The target was an effective electron mass of 0.32 mₑ, within 0.02 mₑ, among 11 crystals that contain oxygen. Each candidate was calculated separately with PBE in SIESTA 5.4.2.

Before the search, the minimum direct gap of each candidate was known from earlier calculations. The values were these.

```
candidate,structure,minimum direct gap (eV)
ZrHf2SiO8,P-4m2,1.7
La5LuO9,P3m1,3.8
CaHfO3,cubic perovskite,4.0
CsYSO,Pmm2,1.5
MgSc4ZnO8,F-43m,3.6
Mg4Zn3O7,R-3m,2.0
MgTa2SnO8,Amm2,2.3
LaLuAl2O6,I-42m,3.9
TaAl2SbO8,Cm,2.3
SrLaTlWO6,F-43m,2.4
SrHf2PbO6,P4mm,3.3
```

Among crystals that contain oxygen, a larger minimum direct gap had mostly gone with a larger effective electron mass in earlier results, and the candidates were chosen accordingly. The first candidate, MgSc4ZnO8, gave an effective electron mass of 0.55 mₑ. The result exceeded the target, and SrHf2PbO6, whose minimum direct gap was 3.3 eV, was chosen for its smaller minimum direct gap. It gave 0.49 mₑ. Following a straight line through the two latest results, the target lay at a minimum direct gap of about 2.5 eV. SrLaTlWO6, at 2.4 eV, was the nearest of those left and gave 0.63 mₑ. The result for SrLaTlWO6 moved away from the target, against the rule of thumb, so the minimum direct gap was not all that counted. The search went on. Since the value was above the target, the search moved to a smaller minimum direct gap with Mg4Zn3O7, at 2.0 eV, which gave 0.32 mₑ. This crystal was the one sought, and no further candidates were examined.